The question addressed here is at which biaxial strain in the (10-10) plane the mean nearest-neighbour distance of In2AsP (R3m) reaches 2.585 Å, within 0.003 Å, and calculations with tblite 0.8.0 at the GFN1-xTB level are used to answer it. In practice this question can only be addressed at -1.5, 0, +1.5 and +3 %, since these are the only settings at which runs are possible.

The opening run is made at +1.5 % and returns 2.601 Å. The result so far was too high, and since stretching a crystal usually moves its atoms apart, the next run used -1.5 %, which gave 2.575 Å.

Drawing a straight line through the last two points suggests roughly -0.3 %, so the run is made at the nearest setting, 0 %, which yields 2.590 Å. Although the neighbouring settings -1.5 % and 0 % bracket the target of 2.585 Å, neither result lies within the tolerance, so no setting meets the requirement. Of the two, 0 % comes closest with 2.590 Å, and linear interpolation places the target at about -0.5 %.

All of the runs mentioned in this section appear in the table below, listed in the order they were performed.

```
strain (%),mean nearest-neighbour distance (Å)
1.5,2.601
-1.5,2.575
0,2.590
```